Finding the share of O replaced by S at which TaNbW2O8 (Cmm2) reaches a target maximum zone-centre vibration frequency

To locate the share of O replaced by S at which TaNbW2O8 (Cmm2) attains a maximum zone-centre vibration frequency of 499.73 cm⁻¹ within 10.00 cm⁻¹, we performed PET-MAD-S 1.6 calculations in UPET at several settings. Only the settings 25, 62.5, 87.5 and 100 % are admissible in the runs, which means that the search proceeds over these values alone.

Starting at 25 %, we obtain 762.48 cm⁻¹. The extreme setting used in the first run produced a value that was too high, which leaves only one side of the range open. The run with 62.5 % follows and gives 673.94 cm⁻¹. Moving on in the same direction, as the last step did not go far enough, we calculate at 87.5 % and obtain 587.20 cm⁻¹. Since the previous step was in the right direction but too short, we proceed to 100 %, where the result is 502.25 cm⁻¹. That is close enough to the target, so the search stops at this point, having taken four runs.